Runs with PBEsol in VASP were used to locate the pressure at which the lattice parameter b of Zn3GeO4 (Cm) equals 5.3399 Å to within 0.0040 Å. Runs are restricted to the following settings: 0, 2, 4, 6 and 8 GPa.

Starting at 0 GPa, the result is 5.4211 Å. So far the value is too high. The next setting follows from the fact that pressure usually shortens the lattice parameters, which points to 2 GPa. Its result is 5.3942 Å.

A straight line through the last two runs reaches the target at about 6.0 GPa. The nearest available setting is 6 GPa, which gives 5.3548 Å. From the last two runs, a linear estimate lands at about 7.5 GPa. At 8 GPa, the closest setting available, the result is 5.3382 Å. This is close enough to 5.3399 Å, and the search ends after four runs.